## Finding the uniaxial strain along z that gives PtS (P4_2/mmc) a wanted volume per atom

We want to find the uniaxial strain along z at which PtS (P4_2/mmc) attains a volume per atom of 18.67 Å³, to within 0.03 Å³. This is done with a series of calculations using PBEsol in the unnamed plane-wave code. The calculations, however, can only be carried out at 0, +0.6, +1.2, +1.8, +2.4 and +3 %, and at no other settings.

We begin at 0 %, where the calculation yields 18.32 Å³. The result up to this point is too low. It is known that stretching a crystal usually gives it more volume, so the setting has to be shifted accordingly, and with +0.6 % the calculation gives 18.43 Å³. If the last two results are joined by a straight line, the target falls at about +1.91 %. The closest setting on offer is +1.8 %, which gives 18.65 Å³. This meets the target of 18.67 Å³ within the tolerance, and so the search is finished.

The table below lists all of the runs described above, in the order in which they were made.

| strain (%) | volume per atom (Å³) |
|---|---|
| 0 | 18.32 |
| 0.6 | 18.43 |
| 1.8 | 18.65 |